Task: find the biaxial strain in the (11-20) plane at which the density of CoPtO2 (R-3m) reaches 11.87 g/cm³, within 0.01 g/cm³. Calculations with PBEsol in VASP answer this. The available settings are -0.75, 0, +0.75 and +1.5 %, and nothing in between can be run.

The first run, at +1.5 %, gives 11.57 g/cm³. So far the result is too low, and stretching a crystal usually lowers its density. That points to +0.75 %, which gives 11.67 g/cm³. From the last two runs, a linear estimate gives roughly -0.75 %. -0.75 % is the nearest setting on offer, and it yields 11.87 g/cm³. This lies within the tolerance. Done in three runs.